Progress on finding the biaxial strain in the (0001) plane that gives Al2GaAs2P (P3m1) the wanted density

Using GFN1-xTB in tblite, we searched for the biaxial strain in the (0001) plane that brings the density of Al2GaAs2P (P3m1) to 3.76 g/cm³, with a tolerance of 0.01 g/cm³. Only the settings -1, 0, +1 and +2 % were available for runs, and no values between them have been computed.

The first run, at -1 %, gave 3.87 g/cm³. The value obtained so far was too high, and since stretching a crystal usually lowers its density, the search moved to +1 %, which gave 3.76 g/cm³. Since this is within the tolerance, the search was complete.